SiO2 (P3_221): adjusting biaxial strain in the (0001) plane to reach a chosen density

This search fixes the biaxial strain in the (0001) plane for which SiO2 (P3_221) reaches a density of 2.48 g/cm³, give or take 0.01 g/cm³. Calculations: PBEsol, VASP. We can run the calculations only at -1, 0, +1 and +2 %.

At +1 % the calculation returns 2.53 g/cm³.

The value so far is too high. Since stretching a crystal usually lowers its density, the next run moves to +2 %, which gives 2.48 g/cm³. This is within the tolerance, so the search stops here.